Calculations with PBEsol in the unnamed code are made, candidate by candidate, to find which of 12 crystals of two elements reaches a Debye temperature of 669.92 K within 20.00 K.

Known values of mean atomic mass for all candidates are given in the following table.

| candidate | structure | mean atomic mass (u) |
|---|---|---|
| CsIn | Fd-3m | 123.9 |
| ScAl3 | Cu3Au type | 31.5 |
| Y2O3 | R-3c | 45.2 |
| CoPt7 | Fm-3m | 178.1 |
| La2Zn | I4/mcm | 114.4 |
| SiC | P2_1 | 20.0 |
| Zr5Sn3 | P6_3/mcm | 101.5 |
| Nb2O5 | Pbam | 38.0 |
| NiSe2 | Pnnm | 72.2 |
| ZrO2 | Pca2_1 | 41.1 |
| CuO | wurtzite | 39.8 |
| TaW3 | P4_2/mmc | 183.1 |

Among crystals of two elements, a higher mean atomic mass has mostly gone with a lower Debye temperature in earlier results. The choice of candidate is guided by this.

The search starts with CoPt7, which gives 288.07 K.

With the result too low, NiSe2 is calculated next, as its mean atomic mass of 72.2 u is lower. The value obtained is 294.89 K.

As the last value lies below the target, SiC, with a lower mean atomic mass of 20.0 u, follows. It yields 796.10 K.

A straight line through the last two results puts the target at a mean atomic mass of about 33.1 u. Of the remaining candidates, ScAl3 comes nearest (31.5 u) and gives 623.02 K.

No crystal was found. The mean atomic mass sought was narrowed to the range from 20.0 u to 31.5 u by the results and the guiding rule, and no untried candidate falls within it. The closest value, 623.02 K, was recorded for ScAl3.